**Searching point defects in crystals that contain molybdenum for a target substitution energy**

The aim is to find, among 13 point defects in crystals that contain molybdenum, a crystal whose substitution energy is 3.12 eV within 0.20 eV. Each candidate is calculated in turn with SevenNet-l3i5 in SevenNet 0.13.0.

Earlier calculations supply the change in volume per atom for all candidates, which are listed here.

| candidate | crystal structure | defect | change in volume (%) |
|---|---|---|---|
| WMoSi4 | I4_1/amd | Pb-doped, cell of 24 atoms | 4.938 |
| TaMo3N4 | P-3m1 | Cr-doped, cell of 32 atoms | -1.129 |
| W2MoSi6 | C2/m | Bi-doped, cell of 45 atoms | 2.278 |
| FePt2MoSn2 | R3m | Pb-doped, cell of 24 atoms | 2.942 |
| Mo2C | P-31m | N-doped, cell of 27 atoms | -0.075 |
| HfMoN2 | P-6m2 | W-doped, cell of 36 atoms | -0.760 |
| W3Mo4 | R3m | Cr-doped, cell of 28 atoms | -0.873 |
| MoSi2 | I4/mmm | Ta-doped, cell of 27 atoms | 1.173 |
| VMoB4 | Pmmm | W-doped, cell of 24 atoms | 1.483 |
| MoN | P6_3mc | Ag-doped, cell of 32 atoms | 0.981 |
| Al10WMo | P312 | Si-doped, cell of 36 atoms | -0.455 |
| TiMoN2 | P-6 | W-doped, cell of 36 atoms | -0.005 |
| WMoB4 | R3m | N-doped, cell of 24 atoms | -0.266 |

Among point defects in crystals that contain molybdenum, a larger change in volume per atom mostly goes with a higher substitution energy, according to earlier results. The choice of candidate follows this.

1. The first candidate is W-doped VMoB4, and its substitution energy comes out as 1.74 eV.
2. The result is too low. Next is Pb-doped FePt2MoSn2, whose change in volume per atom is larger at 2.942 %, and it gives 3.16 eV.

This crystal meets the target within the tolerance, which ends the search.